In this part I wanted to find out which of 13 crystals of four elements has a maximum zone-centre phonon frequency without LO shift of 357.2 cm⁻¹, within 30.0 cm⁻¹. I calculated the maximum zone-centre phonon frequency without LO shift for one candidate at a time with r2SCAN in the unnamed plane-wave code.

Since the mean atomic mass was already available for all candidates, I collected it in this table.

| candidate | structure | mean atomic mass (u) |
|---|---|---|
| MgGaInTe4 | I-4 | 102.7 |
| Ba2ZrNbO6 | Fm-3m | 55.5 |
| Be2InCuS4 | I-42m | 40.6 |
| InAgAsCl | P3m1 | 83.3 |
| Sr2ScNbO6 | Fm-3m | 40.9 |
| HfSi2SnO8 | Cmmm | 40.1 |
| Cs4TiGeCl12 | R-3m | 59.9 |
| In6Sb2AsP3 | P3m1 | 91.7 |
| V2WCN2 | P3m1 | 54.3 |
| Ga6SbAs4P | P3m1 | 72.6 |
| LaZnSbSe | P4/nmm | 101.3 |
| ScNbSn2O6 | P4/mmm | 47.1 |
| CdPbTeSe | R3m | 131.5 |

Among crystals of four elements, a higher mean atomic mass mostly goes with a lower maximum zone-centre phonon frequency without LO shift, according to earlier results. This helped me decide which candidate to try.

My first calculation was for ScNbSn2O6, with a result of 750.9 cm⁻¹. The value was too high. I therefore picked In6Sb2AsP3, with a higher mean atomic mass of 91.7 u, and got 318.2 cm⁻¹. From a linear estimate based on the last two results, the target should lie near a mean atomic mass of 87.7 u. The closest remaining candidate was InAgAsCl, at 83.3 u, which gave 235.8 cm⁻¹. Against my expectation, InAgAsCl moved the result away from the target. So other things besides the mean atomic mass must play a role, and I carried on. Because the result was too low, I looked for a lower mean atomic mass and chose Ga6SbAs4P at 72.6 u. I got 354.0 cm⁻¹. This crystal matches the target of 357.2 cm⁻¹ within the tolerance, which ended my search.